Finding a crystal with a set Fermi velocity among crystals of space group P4/mmm

One of 8 crystals of space group P4/mmm is wanted whose Fermi velocity is 3.406 ×10⁵ m/s within 0.100 ×10⁵ m/s. The Fermi velocity comes from BEEF-vdW runs in VASP, one crystal per run. The candidates and their known mean atomic mass:

```
candidate	mean atomic mass (u)
TaPd	144
AlGaCo2	54
TaPt	188
In2Rh	111
TaRh	142
AlGaIr2	120
In2Co	96
TaCo2Ru	100
```

Among crystals of space group P4/mmm, a higher mean atomic mass has mostly gone with a higher Fermi velocity in earlier results, and the search uses this.

First run: AlGaCo2, giving 2.343 ×10⁵ m/s. Too low, so next comes a crystal with a higher mean atomic mass: TaCo2Ru, at 100 u. It gives 3.105 ×10⁵ m/s. A straight line through the last two results puts the target at a mean atomic mass of about 118 u. Nearest among the rest is AlGaIr2 (120 u), which gives 3.390 ×10⁵ m/s. This is the crystal that was looked for. Total: three runs.